The aim of this part of the work was to locate the biaxial strain in the (10-10) plane for which the mean nearest-neighbour distance of PtTe2 (CdI2 type) equals 2.7179 Å within a tolerance of 0.0005 Å. The calculations were carried out with PBE in the unnamed code. Since runs are possible only at -1.5, -1, -0.5 and 0 %, the answer is restricted to these values.

Starting at 0 %, we obtain 2.7257 Å. It is known that stretching a crystal usually moves its atoms apart. As the current result was too high, this pointed to -1 % as the next setting, and the run there gave 2.7182 Å. This value lies within the tolerance, so the search was complete after two runs.